**Controlling the phonon-limited electron mobility at 300 K of ScAl2GaN4 (P-42m) by biaxial strain in the (001) plane**

For ScAl2GaN4 (P-42m), we seek the biaxial strain in the (001) plane at which the phonon-limited electron mobility at 300 K comes to 559.9 cm²/(V s) within 50.0 cm²/(V s), using PBEsol calculations in Quantum ESPRESSO 7.5. The mobility also draws on other calculations: HSE06 bands from VASP, and GGA electron–phonon couplings from Quantum ESPRESSO. Calculations are available only at 0, +1.2, +2.4 and +3.6 %, so the answer must be chosen from these settings.

In the first run, at 0 %, the value obtained is 445.8 cm²/(V s). The opening run, at the outermost setting, returned a value that is too low. The remaining candidates all lie on one side of it, so +2.4 % follows, with a result of 793.3 cm²/(V s). A straight line through the last two runs reaches the target near +0.8 %. The nearest available setting, +1.2 %, gives 671.3 cm²/(V s). With 559.9 cm²/(V s) lying between the results for the adjacent settings 0 % and +1.2 %, and neither result within the tolerance, no setting qualifies. The result for +1.2 %, 671.3 cm²/(V s), is the closest. Linear interpolation suggests about +0.6 % as the setting that would reach the target.